**Matching a target refractive index within crystals of space group I4/mmm**

Task: among 14 crystals of space group I4/mmm, find one with a refractive index of 1.684, within 0.050. I compute one candidate at a time, using PBE in VASP 6.6.1.

From previous calculations, the candidates have the following band gaps:

<table>
<tr><th>candidate</th><th>band gap (eV)</th></tr>
<tr><td>Ba2HfO4</td><td>3.5</td></tr>
<tr><td>La2TeO2</td><td>2.0</td></tr>
<tr><td>SrCa2F6</td><td>6.9</td></tr>
<tr><td>CsK3I2Br2</td><td>3.8</td></tr>
<tr><td>Ca4P2O</td><td>1.3</td></tr>
<tr><td>CsRb3Br2F2</td><td>4.1</td></tr>
<tr><td>CsRb3H2Br2</td><td>2.8</td></tr>
<tr><td>Cs2InAuBr6</td><td>1.0</td></tr>
<tr><td>Ba2ZrO4</td><td>3.1</td></tr>
<tr><td>Cs2Ca2Br5Cl</td><td>4.4</td></tr>
<tr><td>NaAgO</td><td>1.3</td></tr>
<tr><td>Ba2TiO4</td><td>1.8</td></tr>
<tr><td>Cs2Ca2BrCl5</td><td>5.0</td></tr>
<tr><td>Ca4As2O</td><td>1.2</td></tr>
</table>

Among crystals of space group I4/mmm, a larger band gap has mostly gone with a lower refractive index in earlier results. This guides my choice. First candidate: Ba2ZrO4. Result: 2.118. That is above the target. Next is Cs2Ca2BrCl5, with a larger band gap of 5.0 eV. Result: 1.658. This crystal meets the target. Done after two runs.